Selecting from crystals of space group P3m1 by minimum direct gap

Here the question is which of 11 crystals of space group P3m1 reaches a minimum direct gap of 0.9 eV, within 0.1 eV. The candidates are calculated with PBE+D3 in Quantum ESPRESSO 7.5, one at a time.

Earlier calculations already give the volume per atom of each candidate, as listed in the table below.

| candidate | volume per atom (Å³) |
|---|---|
| Zn5CdSe6 | 23.53 |
| Al2GaN3 | 10.87 |
| Zn5CdTe6 | 29.50 |
| Al2SbAs | 26.25 |
| LiSbO2 | 15.20 |
| AlInP2 | 23.11 |
| MgZnO2 | 12.07 |
| Zn5CdS6 | 20.33 |
| Al4Te2SeS | 27.39 |
| GaAlSb2 | 29.48 |
| Zn2AsI | 27.48 |

The choice is guided by earlier results for crystals of space group P3m1. In these, a larger volume per atom mostly comes with a smaller minimum direct gap.

We begin with AlInP2. Its minimum direct gap comes out as 1.4 eV. This is above the target. A larger volume per atom should help. Al4Te2SeS has a volume per atom of 27.39 Å³, and its result is 1.3 eV. This is too high, so a crystal with a larger volume per atom comes next: Zn5CdTe6, with 29.50 Å³. It gives 0.9 eV. With this result the search ends: this crystal is the one that was looked for.